Which of 9 crystals that contain tantalum has a longitudinal speed of sound of 5.24 km/s, within 0.09 km/s? Candidates are calculated one after another with MACE-MPA-0 in MACE.

Known values of mean atomic mass for all candidates are listed below.

```
candidate    structure  mean atomic mass (u)
Rb2TaNbO6       P4/mmm                    54
TaHg3       Cu3Au type                   196
ZrTaSi2             Pm                    82
Ta5Nb5N12         P321                    70
TiTaSi            Ima2                    86
TiTaNb2Ru4        Amm2                   102
LuTaSi2O8        I-4m2                    45
TaNb2CN2          P3m1                    68
LaTa2AlO8           C2                    55
```

Among crystals that contain tantalum, a higher mean atomic mass has mostly gone with a lower longitudinal speed of sound in earlier results, and the search uses this to choose.

For LaTa2AlO8, the first candidate, the calculation gives 4.92 km/s. The value is below the target. A candidate with a lower mean atomic mass, LuTaSi2O8 at 45 u, gives 7.09 km/s. On a straight line through the previous two results, the target falls at a mean atomic mass of about 54 u. Next is Rb2TaNbO6 (54 u), giving 6.97 km/s. Results so far, together with the search rule, put the mean atomic mass of the sought crystal between 54 u and 55 u. Among the untried candidates, none lies in this range, so the search stops here after three runs. The closest value, 4.92 km/s, was that of LaTa2AlO8.